A band gap of 1.388 eV, with a tolerance of 0.030 eV, is to be found among 8 crystals that contain tellurium. Each candidate is calculated separately with revTPSS in VASP 6.6.1. Prior to these calculations, the geometries were relaxed using another method, r2SCAN+D3(BJ). For each candidate, the mean atomic mass is already available:

```
candidate          mean atomic mass (u)
Ta2W2TeSe7 (Cm)                   117.5
WMoTe2Se2 (Pm)                    115.5
Ga3InTe4 (P3m1)                   104.3
As2Te2S (Cm)                       87.4
Ga2TeSe (P6_3mc)                   86.5
ZrHfTe2Se2 (P2/m)                 113.8
Hf2TeSeS2 (Cm)                    104.6
Ag2TeO3 (Pma2)                     65.2
```

Previous results on crystals that contain tellurium were used as a guide. For these, a higher mean atomic mass has mostly been accompanied by a smaller band gap.

The first candidate is WMoTe2Se2, for which a band gap of 0.791 eV is obtained.

Too low a value is obtained, so the search moves to a lower mean atomic mass. As2Te2S, at 87.4 u, gives 0.215 eV.

The result for As2Te2S moved away from the target, against the rule of thumb, so mean atomic mass is evidently not all that matters. The search is continued. To bring the result up, Ag2TeO3 was tried, having a lower mean atomic mass of 65.2 u. It gives 1.389 eV.

This crystal meets the tolerance and is the one that was looked for.